Which biaxial strain in the (0001) plane gives Zn2CdSeS2 (P3m1) the wanted mean nearest-neighbour distance

For Zn2CdSeS2 (P3m1), the biaxial strain in the (0001) plane is varied until the mean nearest-neighbour distance comes within 0.0020 Å of 2.4158 Å. All runs use Stillinger-Weber in LAMMPS 22 Jul 2025. The choice of setting is limited to -2.4, -1.2, 0, +1.2 and +2.4 %.

The first run, at 0 %, gives 2.4076 Å.

The last result was too low. The choice of the next setting follows from the fact that stretching a crystal usually moves its atoms apart. That setting is +1.2 %. It yields 2.4158 Å.

That is within the allowed distance from 2.4158 Å. The search is complete.